Using LDA in the unnamed plane-wave code, I searched 11 point defects in crystals that contain carbon for a substitution energy of 3.21 eV, within 0.20 eV, one calculation at a time.

Earlier calculations already give the distance to the site's neighbours of each candidate, and I have collected them in the table below.

| candidate | crystal structure | defect | mean distance to neighbours (Å) |
|---|---|---|---|
| SrCaAs4C2 | Pmmm | Na-doped, cell of 32 atoms | 2.5661 |
| TiTaNbC3 | P3m1 | Mo-doped, cell of 24 atoms | 2.1818 |
| YTaC2 | R-3m | Hf-doped, cell of 28 atoms | 2.2763 |
| Si4Ge3C | Cm | B-doped, cell of 32 atoms | 2.0660 |
| Si4Ge2C | Cm | Co-doped, cell of 28 atoms | 1.8447 |
| Si3SnC4 | P-43m | Al-doped, cell of 64 atoms | 1.9786 |
| WMo2C3 | P-6m2 | Cr-doped, cell of 24 atoms | 2.1251 |
| TaCr3CN3 | P3m1 | P-doped, cell of 32 atoms | 2.2702 |
| ZrHfC | Pmn2_1 | Ti-doped, cell of 24 atoms | 2.1494 |
| Hf4CN2 | I4/mmm | B-doped, cell of 35 atoms | 2.2961 |
| TaNb2C3 | Immm | Bi-doped, +2% biaxial strain in the (001) plane, cell of 30 atoms | 2.3383 |

Earlier results offer a useful hint for point defects in crystals that contain carbon. Those with a larger distance to the site's neighbours mostly also have a higher substitution energy, so I chose with that in mind.

I began with Al-doped Si3SnC4 and got -0.93 eV.

The value is too low, so the next candidate has a larger distance to the site's neighbours: Bi-doped TaNb2C3, at 2.3383 Å, giving 7.06 eV.

By a straight line through the last two points, the target should lie at a distance to the site's neighbours near 2.1650 Å. I chose Ti-doped ZrHfC (2.1494 Å) and got 0.17 eV.

A straight line through the last two results puts the target at a distance to the site's neighbours of about 2.2327 Å. Of the remaining candidates, P-doped TaCr3CN3 comes nearest (2.2702 Å), and it gives 0.56 eV.

Since the value is too low, I chose B-doped Hf4CN2, with a distance to the site's neighbours of 2.2961 Å, which is larger. The result is 3.32 eV.

This crystal fits the target of 3.21 eV, and I stopped there after five runs.